Screening crystals that contain gold for a target elastic constant C13

We have 9 crystals that contain gold and want one whose elastic constant C13 is 35 GPa, give or take 3 GPa. The elastic constant C13 is calculated with UPET 0.3.1 at the PET-OMat-S level, one crystal at a time.

Earlier calculations give the volume per atom for every candidate, as shown here.

```
candidate,volume per atom (Å³)
InAuTe2 (P3m1),34.8
ScAuTe2 (R3m),34.1
InAu2SnSb (P3m1),25.2
Mn3Au2PtSb3 (P3m1),21.7
Zn3Al5Au4 (P-42m),18.8
KEuAu2As2 (P-3m1),26.2
Au3PdSn (P3m1),20.2
Cu3Au3Sn2 (P-6m2),17.5
Ni3Au5Sn8 (P-3m1),21.0
```

Among crystals that contain gold, a larger volume per atom has mostly gone with a lower elastic constant C13 in earlier results, and this helps us decide what to try next.

1. Our first calculation is for KEuAu2As2, and it gives 17 GPa.
2. Too low. Following the rule of thumb, we move to a smaller volume per atom and try Mn3Au2PtSb3 (21.7 Å³), which gives 70 GPa.
3. A straight line through the last two results puts the target at a volume per atom of about 24.7 Å³. Of the crystals left, InAu2SnSb comes nearest, with 25.2 Å³, and it gives 52 GPa.

It is worth pausing to see why we stop here. The guiding rule, together with what we have calculated, tells us that volume per atom ought to lie between 25.2 Å³ and 26.2 Å³. When we check the remaining candidates, none of them does. The best result we obtained was for InAu2SnSb, at 52 GPa, after three runs in all.